# Matching a wanted formation energy among crystals of space group Pm

We have 14 crystals of space group Pm and want one with a formation energy of -2.51 eV/atom, give or take 0.10 eV/atom. Each candidate gets its own MACE-MPA-0+D3(BJ) calculation in MACE.

Earlier work has calculated the volume per atom for all candidates. The table lists them.

| candidate | volume per atom (Å³) |
|---|---|
| Ga3SbAs2 | 24.7 |
| Zr2Si2GeSnN8 | 13.6 |
| BiSbTe2Se | 31.1 |
| ZrHfTi2S8 | 18.4 |
| ZrHfPb2O6 | 14.7 |
| HfSiGeSnO8 | 10.5 |
| Ga2In2As3P | 24.9 |
| Al3SbAs2 | 24.5 |
| Hf2SiSnO8 | 11.3 |
| Bi4Sb4Te5SeS6 | 28.2 |
| In3SbAs2 | 30.6 |
| Bi4Sb4TeSe5S6 | 26.5 |
| Mg2Zn3Cd3O8 | 13.6 |
| In4Te3S | 33.4 |

The search draws on a trend in earlier results for crystals of space group Pm. Those with a larger volume per atom mostly show a higher formation energy. The search starts with Zr2Si2GeSnN8. Its formation energy is -0.79 eV/atom. Too high. We turn to HfSiGeSnO8, whose volume per atom is smaller at 10.5 Å³, and obtain -2.52 eV/atom. This is the crystal the search is after, found after two runs.